# Selecting among crystals of space group Im-3m by maximum atomic spin moment

Among 10 crystals of space group Im-3m, one with a maximum atomic spin moment of 1.8 μB is wanted, to within 0.2 μB. The maximum atomic spin moment is obtained for each candidate in turn with PBE+U, using VASP.

The following table lists the volume per atom of the candidates, drawn from calculations carried out earlier.

| candidate | volume per atom (Å³) |
|---|---|
| Cs4Co3NiF12 | 15.6 |
| K4Mn3ZnF12 | 15.1 |
| Eu4Zn12Pd | 21.0 |
| Fe3BiF12 | 17.0 |
| Gd3Ni6Si2 | 15.6 |
| Ba4Mn3MoO12 | 13.2 |
| Mn3IrF12 | 16.0 |
| Eu6Al4Pt13 | 20.0 |
| Ni3AsF12 | 14.4 |
| Rb4Mn3ZnF12 | 15.7 |

Previous work on crystals of space group Im-3m shows that a larger volume per atom usually goes with a larger maximum atomic spin moment. Within crystals of space group Im-3m, this serves as a guide when choosing which candidate to calculate.

First, Eu4Zn12Pd is calculated, giving a maximum atomic spin moment of 6.8 μB.

Since the result exceeds the target, Ni3AsF12 is chosen next for its smaller volume per atom of 14.4 Å³. Its value is 1.7 μB.

Being within the tolerance, this crystal satisfies the search, and no further candidates are examined.